The question here is which of 10 crystals that contain magnesium has a bulk modulus of 141.26 GPa, within 3.00 GPa. We calculate the bulk modulus for one candidate at a time with PBEsol in VASP 6.6.1. Here is the volume per atom of each candidate, taken from earlier calculations.

```
candidate,structure,volume per atom (Å³)
Mg2SeS,R-3m,18.8
Mg2SnSe3,Immm,22.6
MgPb3S4,Pm-3m,24.1
MgGeN2,P3m1,12.0
MgPbSe2,R-3m,24.3
Mg2Si,antifluorite,21.1
Mg2ZnCdO4,Pm,12.9
MgZnO2,P4/nmm,9.6
MgCuPdSn,F-43m,16.1
YMg,P-6m2,27.3
```

The choice is guided by a trend seen in earlier results for crystals that contain magnesium: the ones with a larger volume per atom mostly have a lower bulk modulus.

First up is MgPbSe2, with a bulk modulus of 59.18 GPa.

To bring the value up, we choose a crystal with a smaller volume per atom, namely Mg2ZnCdO4 (12.9 Å³). The result is 120.81 GPa.

That is too low, so we pick a crystal with a smaller volume per atom next: MgZnO2, whose volume per atom is 9.6 Å³. It gives 173.66 GPa.

A linear estimate from the last two results points to a volume per atom of roughly 11.6 Å³. The closest remaining candidate is MgGeN2, at 12.0 Å³, which gives 139.19 GPa.

This crystal meets the target of 141.26 GPa within the tolerance, and the search ends.